**Finding the biaxial strain in the (001) plane that gives W2Se3S (Pmn2_1) a chosen effective hole mass**

The question is at which biaxial strain in the (001) plane the effective hole mass of W2Se3S (Pmn2_1) reaches 0.872 mₑ. A tolerance of 0.007 mₑ is allowed. Calculations with PBE+D3(BJ) in GPAW answer it. We can run the calculation at -2.25, -1.5, -0.75 and 0 %, and at no other setting.

The first run is at 0 %. It gives 0.780 mₑ.
An extreme setting was tried first. The value there is too low. Only one direction is left open. Setting -1.5 % is run next. It yields 0.869 mₑ.
This matches the target of 0.872 mₑ within the tolerance. The search ends after two runs.